The density of AlCu (CsCl type) as a function of pressure

Using r2SCAN in VASP 6.6.1, I searched for the pressure that brings the density of AlCu (CsCl type) to 5.99 g/cm³, within 0.02 g/cm³. Runs can be done at 0, 2, 4, 6 and 8 GPa and at no other setting.

I started at 0 GPa, which gave 5.82 g/cm³. The current value is too low. Pressure raises the density, so I chose 4 GPa as the next setting. It gave 5.99 g/cm³. Since this lies within the tolerance, no further runs were needed. The search took two runs in total.